**Which crystal fits? A target effective hole mass among crystals that contain tin**

Which of 9 crystals that contain tin has an effective hole mass of 1.314 mₑ, within 0.040 mₑ? We calculate the effective hole mass for one candidate at a time. Each run uses LDA in GPAW.

Earlier calculations give the band gap of every candidate. These values are listed below.

| candidate | band gap (eV) |
|---|---|
| SiGeSn2O8 (Cmm2) | 1.793 |
| Si7SnC8 (F-43m) | 1.396 |
| HfSnO3 (R3m) | 2.663 |
| SiGe2SnO8 (Cmm2) | 2.005 |
| Be2SiSnN4 (Aem2) | 2.655 |
| BaSrHfSnO6 (P4mm) | 2.781 |
| SiSnC2 (P-4m2) | 1.115 |
| Be2SiSnN4 (Ama2) | 2.391 |
| Mg2SnS3 (P-3m1) | 0.846 |

We know something about crystals that contain tin from earlier results. Their band gap and effective hole mass mostly rise together. So a candidate with a larger band gap likely has a larger effective hole mass. We begin with SiSnC2, which gives 0.386 mₑ. We are below the target. Next is BaSrHfSnO6, with a larger band gap of 2.781 eV. Its result is 1.280 mₑ. This is the crystal we were looking for. The search stops here.